The question is which pressure gives Y2GaInO6 (P-6m2) a volume per atom of 13.368 Å³, with a tolerance of 0.060 Å³. MACE-MPA-0 calculations in MACE 0.3.16 settle it. Runs are restricted to 0, 4, 8, 12 and 16 GPa, and the search is confined to these settings.

Starting at 0 GPa, the result is 13.734 Å³.

It is known that pressure lowers the volume per atom. Because the current value is too high, the next run used 8 GPa and obtained 13.107 Å³.

The last two runs, joined by a straight line, point to about 4.7 GPa. At 4 GPa, the nearest available setting, the result is 13.402 Å³.

This is within the tolerance. The search is complete after three runs.